Finding the biaxial strain in the (0001) plane that gives Si3Ge3N8 (P-6) a chosen minimum optical phonon frequency

This search asks which biaxial strain in the (0001) plane gives Si3Ge3N8 (P-6) a minimum optical phonon frequency of 128.7 cm⁻¹, with a tolerance of 0.5 cm⁻¹. The answer comes from a series of calculations with PBE in the unnamed code. Only -2, -1, 0, +1 and +2 % are available as settings for the runs, and any answer must be chosen from among them.

Our first calculation, at 0 %, yields 137.0 cm⁻¹.

That lies above the target, and one run alone cannot tell us the direction. A second run at +1 % gives 137.7 cm⁻¹.

The step went the wrong way. A run at -1 %, on the opposite side, gives 133.6 cm⁻¹.

That step helped, though not enough. Going further, to -2 %, we get 128.6 cm⁻¹.

The result lies within the tolerance, which means the search is finished. Reaching 128.7 cm⁻¹ took four runs.

Interpolating between the calculated points, we estimate that the value would be exactly 128.7 cm⁻¹ at roughly -1.98 %.